**A search for a target density of Ni4Si3Ge (Pm) by adjusting the biaxial strain in the (010) plane**

Calculations with PBE in CP2K 2026.2 are used to find the biaxial strain in the (010) plane at which Ni4Si3Ge (Pm) has a density of 6.462 g/cm³, to within 0.009 g/cm³. The choice is limited to -3.6, -2.4, -1.2 and 0 %, because runs were possible only at these settings.

A first run at 0 % results in 6.407 g/cm³. Up to this point the value was too low. It is known that stretching a crystal usually lowers its density, so the search moved to -2.4 % and obtained 6.524 g/cm³. The last two runs give a linear estimate of about -1.1 %. The nearest setting to this is -1.2 %, where the result is 6.461 g/cm³. This is within the tolerance, so the search ended after three runs.